It is to be determined which of 10 films with (11-20) faces reaches an electron affinity of 3.940 eV, with a tolerance of 0.050 eV. The calculations are run one candidate at a time in GPAW 26.7.0, with PBE. The crystal structures had been relaxed with LDA before these calculations. The band gap of each candidate, known from earlier calculations, is listed in the table below.

| candidate | crystal structure | film | band gap (eV) |
|---|---|---|---|
| Ga2SbAs(11-20) | – | 8 Å, As at the surface | 1.23 |
| Li2NbBiO6(11-20) | R-3 | 10.3 Å | 1.15 |
| Ga3AsP2(11-20) | P3m1 | 3.9 Å | 1.75 |
| GaInTe2(11-20) | R-3m | 4.2 Å | 0.43 |
| In3AsP2(11-20) | P3m1 | 4.2 Å | 1.73 |
| CdHgSeS(11-20) | R3m | 8.4 Å | 1.13 |
| LiBSe2(11-20) | P3m1 | 8.8 Å | 1.27 |
| Mg2ZnCdO4(11-20) | P3m1 | 6.6 Å | 1.80 |
| Al2Ga2In2SbAs5(11-20) | – | 8 Å, Sb at the surface | 1.02 |
| InCuPI(11-20) | R3m | 18.6 Å | 0.89 |

Among films with (11-20) faces, a larger band gap has mostly been found together with a smaller electron affinity in earlier results. The choice of the next candidate was guided by this.

1. First, GaInTe2(11-20) is tried, giving 4.686 eV.
2. The value lies above the target, and a candidate with a larger band gap is taken: InCuPI(11-20) (0.89 eV), which gives 3.965 eV.

The search is complete at this point. The crystal sought is this one, found after two runs.